### Selecting from crystals of four elements by band gap

We now ask which of 14 crystals of four elements has a band gap of 3.45 eV, within 0.10 eV, calculating the band gap for one candidate at a time with LAK in VASP 6.6.1. The starting point for these calculations was a set of structures already relaxed with PBEsol.

The mean atomic mass of each candidate is known beforehand and is listed below.

```
candidate,structure,mean atomic mass (u)
Cd4Te2SeS,Pmm2,101.98
Sr2HfTiO6,Fm-3m,49.76
BaTiSO2,P4/mmm,49.85
FeNiPdRh,Pmmm,80.97
PdPtIrSi3,P4mm,96.33
MgCd5SeS5,P3m1,68.80
Al3In2As2P3,R3m,55.34
ZnAl4CdO8,F-43m,29.55
MgPb4TeSe4,R3m,129.66
Al2GaInP4,Pm,45.30
TiTaCrN3,P-3m1,53.81
MnMoB2O6,R-3,26.85
Sr2ZrTiO6,I4/m,41.03
CsLaZr2Se6,P-6m2,92.81
```

Earlier results for crystals of four elements show that those with a higher mean atomic mass mostly have a smaller band gap, and this guides our choice among the candidates.

Beginning with ZnAl4CdO8, we find a band gap of 4.15 eV. As the last result is too high, we pick Al2GaInP4, whose mean atomic mass of 45.30 u is higher, and find 2.04 eV. A straight line through the last two results puts the target at a mean atomic mass of about 34.78 u. Of the crystals left, Sr2ZrTiO6 comes nearest, with 41.03 u, and it gives 3.33 eV. At this point the search can go no further. The rule we have followed, together with what the calculations have shown, puts the mean atomic mass of the wanted crystal somewhere between 29.55 u and 41.03 u, yet none of the remaining candidates lies there. Of everything computed in the three runs, the value for Sr2ZrTiO6 came closest, at 3.33 eV.